We search for the biaxial strain in its plane that sets the mean nearest-neighbour distance of WSeS (single layer) to 2.472 Å within 0.001 Å. Each run uses PBE in Quantum ESPRESSO 7.5. Calculations are available only at -2, -1, 0, +1 and +2 %.

The initial setting is 0 %. It yields 2.465 Å. The result to date is too low. The next step follows from the fact that stretching a crystal usually moves its atoms apart. Setting +1 % gives 2.472 Å. With this result inside the tolerance, the search stops.